This brief records a search among 13 crystals of four elements for a maximum zone-centre phonon frequency without LO shift of 310.18 cm⁻¹ (tolerance 20.00 cm⁻¹). Each candidate is calculated in turn with UPET at the PET-OMat-S level. Values of the mean nearest-neighbour distance, known from earlier calculations, are listed for all candidates below.

\begin{tabular}{lrr}
\hline
candidate & structure & mean nearest-neighbour distance (Å) \\
\hline
Hf2TiNb2C5 & I4mm & 2.218 \\
TaVAl2O8 & Cm & 1.825 \\
MgCdGe2O4 & R3m & 2.058 \\
NbCoRuMo & Pmmm & 2.699 \\
Li2AuAsS4 & P-42m & 2.316 \\
La2Ga4NiPd & Amm2 & 2.662 \\
HfVRuN3 & P3m1 & 2.120 \\
ScFeBi2O6 & R3 & 2.090 \\
Mg8Te2Se3S3 & P3m1 & 2.551 \\
MnCoTe2S2 & Pm & 2.365 \\
MgZn2CdS4 & P3m1 & 2.409 \\
Ga7Sb2As2P3 & R3m & 2.463 \\
BaSrV2O6 & P-6m2 & 2.140 \\
\hline
\end{tabular}

Previous calculations on crystals of four elements show that a lower maximum zone-centre phonon frequency without LO shift is mostly found together with a larger mean nearest-neighbour distance. The next candidate is chosen with this in mind.

For the first candidate, TaVAl2O8, the maximum zone-centre phonon frequency without LO shift comes out as 967.75 cm⁻¹. The result is too high, so a crystal with a larger mean nearest-neighbour distance is taken next: La2Ga4NiPd, with a mean nearest-neighbour distance of 2.662 Å. It gives 231.81 cm⁻¹. A straight line through the last two results puts the target at a mean nearest-neighbour distance of about 2.573 Å. Of the remaining candidates, Mg8Te2Se3S3 comes closest (2.551 Å), and it gives 374.65 cm⁻¹. For the target of 310.18 cm⁻¹, the mean nearest-neighbour distance should lie between 2.551 Å and 2.662 Å, according to the results obtained and the rule applied throughout the search. No untried candidate falls within that window, and the search therefore ends here without a result. The closest value, 374.65 cm⁻¹, was found for Mg8Te2Se3S3.